The question addressed here is which pressure brings the density of InNi2Sb (Heusler) to 9.06 g/cm³, to within 0.03 g/cm³, and it is answered by a series of PBE calculations with SIESTA. Only the settings 0, 2, 4, 6 and 8 GPa are admissible in the runs, which means that the search proceeds over these values alone.

At 0 GPa, the starting point of the search, the result is 8.92 g/cm³.

As the current result is too low and pressure raises the density, the search continues on the side this indicates, with 2 GPa. That run gives 9.06 g/cm³. The target of 9.06 g/cm³ is thus met within the tolerance, which concludes the search.